Calculations with PET-MAD-S 1.6 in UPET are used, one candidate at a time, to find which of 13 niobium-doped crystals has a substitution energy of 0.478 eV to within 0.050 eV. The table below lists the change in volume per atom of each candidate, taken from earlier calculations.

```json
[
  {"candidate": "Ta3Pb", "crystal structure": "Pm-3n", "defect": "Nb-doped, cell of 32 atoms", "change in volume (%)": 0.02},
  {"candidate": "WSi2", "crystal structure": "I4/mmm", "defect": "Nb-doped, cell of 27 atoms", "change in volume (%)": 0.82},
  {"candidate": "WN", "crystal structure": "WC type", "defect": "Nb-doped, cell of 36 atoms", "change in volume (%)": 0.39},
  {"candidate": "MoSi2", "crystal structure": "P6_222", "defect": "Nb-doped, cell of 27 atoms", "change in volume (%)": 1.01},
  {"candidate": "Na2TiCuS4", "crystal structure": "P-6m2", "defect": "Nb-doped, cell of 32 atoms", "change in volume (%)": 0.58},
  {"candidate": "ScHf5", "crystal structure": "P-62m", "defect": "Nb-doped, cell of 36 atoms", "change in volume (%)": -0.68},
  {"candidate": "ZrTiN2", "crystal structure": "P-6m2", "defect": "Nb-doped, cell of 36 atoms", "change in volume (%)": -0.71},
  {"candidate": "VIr3", "crystal structure": "Cu3Au type", "defect": "Nb-doped, cell of 32 atoms", "change in volume (%)": 0.95},
  {"candidate": "TaW2", "crystal structure": "P-3m1", "defect": "Nb-doped, cell of 27 atoms", "change in volume (%)": 0.05},
  {"candidate": "HfB2", "crystal structure": "P6/mmm", "defect": "Nb-doped, cell of 24 atoms", "change in volume (%)": -0.44},
  {"candidate": "Mo3Ge", "crystal structure": "Pm-3n", "defect": "Nb-doped, cell of 32 atoms", "change in volume (%)": 0.42},
  {"candidate": "TaW2MoN4", "crystal structure": "P-3m1", "defect": "Nb-doped, cell of 32 atoms", "change in volume (%)": 0.12},
  {"candidate": "ZrMo2", "crystal structure": "I4_1/amd", "defect": "Nb-doped, −0.8% biaxial strain in the (001) plane, cell of 24 atoms", "change in volume (%)": -0.60}
]
```

The choice of the next candidate draws on earlier results for niobium-doped crystals: there, a larger change in volume per atom mostly accompanies a lower substitution energy.

1. With Nb-doped Mo3Ge as the first candidate, the result is −0.425 eV.
2. Since the value is too low, a crystal with a smaller change in volume per atom is chosen next. This is Nb-doped HfB2, with −0.44 %, and it gives 0.491 eV.

The tolerance is satisfied, which identifies this crystal as the one the search was looking for.